The transverse strain of HfSi (Pnma) is to be brought to -0.331 %, within 0.060 %. The required strain along [100] under uniaxial stress is found by runs with rev-vdW-DF2, done in CP2K. The runs are limited to -2, -1, +1 and +2 %.

The search is started at -1 %. The result is 0.295 %.

+2 % is chosen next. The reason is that the current value is too high and a crystal that is stretched in one direction usually shrinks across it. The run at +2 % gives -0.571 %.

A straight line through the last two results points to about +1.2 %. The closest available setting, +1 %, gives -0.293 %.

This lies within the tolerance of the target. The search is finished after three runs.